I looked for a crystal with an electron affinity of 4.106 eV, within 0.100 eV, among 8 films with (010) faces, working through them one at a time with r2SCAN in the unnamed code. The geometries come from an earlier relaxation with PBEsol, not from these calculations. Earlier calculations give the band gap for every candidate, and I have collected these in the following table.

```
candidate,crystal structure,film,band gap (eV)
Si5Ge3C2(010),Cm,7.1 Å,0.3
Cs3Rb3IBr2Cl3(010),Cmm2,8.7 Å,4.6
SrTaNO2(010),Pmc2_1,5.7 Å,3.1
SiO2(010),Pna2_1,10.6 Å,4.4
Sr3Fe2O5(010),Immm,3.8 Å,1.0
PdSeS(010),Pca2_1,5.7 Å,1.0
In2Ag3BiO6(010),C2/m,15.3 Å,1.8
GeSn4Te2S3(010),R3m,6.2 Å,0.5
```

For films with (010) faces, earlier results show the band gap and electron affinity mostly move in opposite directions: where the band gap is larger, the electron affinity is mostly smaller. That guided the choice. The first candidate was SrTaNO2(010), with an electron affinity of 0.689 eV. The value fell short, so I went on to GeSn4Te2S3(010), whose band gap of 0.5 eV is smaller. It came out at 4.134 eV. This is therefore the crystal the search was meant to find, reached after two runs.